We sought, among 13 crystals of space group Amm2, one with an effective electron mass of 0.876 mₑ, within 0.030 mₑ. The effective electron mass was calculated for one candidate at a time, using GLLB-SC in GPAW 26.7.0. All calculations were performed on structures relaxed beforehand with PBEsol. Values of the minimum direct gap from earlier calculations are available for all candidates and are collected in the table below.

| candidate | minimum direct gap (eV) |
|---|---|
| Ba2TiSnO6 | 4.66 |
| Hf3SnO8 | 5.59 |
| Al3BAs4 | 0.83 |
| Zn2Cd2Te2SeS | 1.23 |
| SrTiO3 | 4.37 |
| BaZr2PbO6 | 6.40 |
| Tl2ICl | 2.83 |
| Li8SiGeO8 | 7.95 |
| NaNbO3 | 5.08 |
| Zn3HgSe2S2 | 1.73 |
| Si3PbC4 | 1.94 |
| Ba2HfTiO6 | 5.19 |
| GaIn3P4 | 1.37 |

Earlier results for crystals of space group Amm2 show that those with a larger minimum direct gap mostly have a larger effective electron mass, and this trend guided the choice of candidates. We began with Zn2Cd2Te2SeS, whose effective electron mass comes out as 0.115 mₑ. With the value below the target, we turned to Ba2TiSnO6, whose minimum direct gap is larger at 4.66 eV, giving 0.450 mₑ. The result falls short of the target. Moving to a larger minimum direct gap, we calculated BaZr2PbO6 (6.40 eV) and obtained 0.857 mₑ. Since its value matches the target of 0.876 mₑ within the tolerance, this crystal is the one that was looked for.